Among 10 crystals with the cubic perovskite structure, we are looking for one with a minimum direct gap of 4.989 eV, within 0.200 eV. We compute the minimum direct gap for one crystal after another, using HSE06@PBE in GPAW 26.7.0. One thing to keep in mind is that the structures were relaxed with PBE before these calculations were done. For every candidate we already know the mean atomic mass, listed below.

```
candidate  mean atomic mass (u)
RbMgF3                     33.4
LiZnF3                     25.9
RbPbCl3                    79.8
KCdF3                      41.7
HfGeO3                     59.8
SrSnO3                     50.9
GeSnO3                     47.9
CsGeCl3                    62.4
LiTaO3                     47.2
SrHfO3                     62.8
```

To choose the next candidate, we lean on earlier results for crystals with the cubic perovskite structure, which show that those with a higher mean atomic mass mostly have a smaller minimum direct gap.

The first candidate is HfGeO3, which gives 3.036 eV.

This is below the target. The next crystal is LiTaO3, whose mean atomic mass of 47.2 u is lower. It gives 4.902 eV.

That matches the target of 4.989 eV, and we can stop after two runs.